This search identifies, among 10 crystals of space group Cm, a crystal whose transverse speed of sound equals 2.382 km/s within 0.080 km/s, calculating one candidate at a time (SevenNet-0, SevenNet 0.13.0). Already known for all candidates is the mean atomic mass, shown below.

```
candidate	mean atomic mass (u)
Mg3Zn3Cd2O8	38.9
YAl2Ga2InN6	40.1
MnCoB	41.6
Mg3In2GeO8	35.9
MgZn2CdTe4	97.2
Al2NiCu	44.1
TaWMo2P4	85.1
SnPb2SeS2	112.7
Al8SbP7	34.7
Ge11Sn	76.5
```

Guided by earlier results, in which crystals of space group Cm with a higher mean atomic mass mostly show a lower transverse speed of sound, the search proceeds accordingly.

Al8SbP7 is tried first, with a transverse speed of sound of 3.509 km/s.

To lower the result, the next candidate has a higher mean atomic mass: Ge11Sn at 76.5 u, yielding 1.395 km/s.

Since the value lies below the target, we turn to Al2NiCu, whose mean atomic mass is lower at 44.1 u. It gives 2.342 km/s.

This crystal is the one sought, and the search ends.